Tuning the volume per atom of SrIn2SbP (P6_3mc) by strain along [0001] under uniaxial stress

Target: a volume per atom of 31.05 Å³ for SrIn2SbP (P6_3mc), within 0.01 Å³. Parameter: strain along [0001] under uniaxial stress. Method: PBE in Quantum ESPRESSO 7.5. Permitted settings for the runs: 0, +0.5, +1 and +1.5 %.

The first run, at 0 %, gives 30.90 Å³.

The current result is too low. Since stretching a crystal usually gives it more volume, the next run uses +1 %, on the side this indicates. It gives 31.05 Å³. The deviation from the target is within the tolerance, which ends the search.